Here, 13 crystals that contain titanium are candidates, and the task is to find one whose maximum zone-centre phonon frequency without LO shift is 770 cm⁻¹, within 20 cm⁻¹. Maximum zone-centre phonon frequency without LO shift is calculated for each in turn with SevenNet-l3i5 in SevenNet 0.13.0.

For the candidates, earlier calculations provide the mean nearest-neighbour distance listed here.

```
candidate,structure,mean nearest-neighbour distance (Å)
Hf3Ti5N8,P4mm,2.119
CaTi2PbSeO5,Amm2,2.049
Hf3TiO8,Cmmm,2.148
TiNb3S8,C2/m,2.434
TiNbSiC,R3m,2.291
Sr2TiPbO6,I4/m,2.124
Nd2Ti2SeO5,P4/mmm,2.186
Ti6InSn,Pm-3,2.662
TiRh7,Fm-3m,2.724
Hf3Ti5N8,P4/mmm,2.163
Ba2TiTaO6,Fm-3m,2.209
LaTi2BiO6,P4/mmm,2.129
Ti2NbN3,Immm,2.126
```

In earlier results for crystals that contain titanium, crystals with a larger mean nearest-neighbour distance mostly show a lower maximum zone-centre phonon frequency without LO shift, and the candidates are chosen accordingly.

Starting with TiNbSiC, the maximum zone-centre phonon frequency without LO shift comes out as 538 cm⁻¹. Too low. Next comes CaTi2PbSeO5, whose mean nearest-neighbour distance is smaller at 2.049 Å, and it gives 775 cm⁻¹. The search is complete, since this crystal's result is within the tolerance.